Tuning the volume per atom of K3Sb (Fm-3m) by biaxial strain in the (001) plane

Calculations with r2SCAN, done in VASP, are used to find the biaxial strain in the (001) plane at which the volume per atom of K3Sb (Fm-3m) comes to 38.139 Å³, within a tolerance of 0.050 Å³. For reference, the available settings are 0, +1.2, +2.4 and +3.6 %, and no others.

The search starts at 0 %, with a result of 37.804 Å³. The current value is too low. From physics, stretching a crystal usually gives it more volume, so the search steps to +1.2 %. This gives 38.105 Å³. This lies within the tolerance, so the search ends after two runs.